We searched for the share of Cd replaced by Hg that gave ZnCdSe2 (R3m) a mean nearest-neighbour distance of 2.5382 Å, within 0.0004 Å. The calculations used PBE in the unnamed code. Runs were possible only at 0, 25, 50, 75 and 100 %.

At 100 %, the first run gave 2.5415 Å.
The first run had used the setting at one end of the range. Its result was too high. Only settings on one side were left. The next was 50 %. It gave 2.5354 Å.
A linear estimate put the target at about 73 %. The next run used 75 %, the nearest setting. Result: 2.5382 Å.
This was within the tolerance. The search stopped.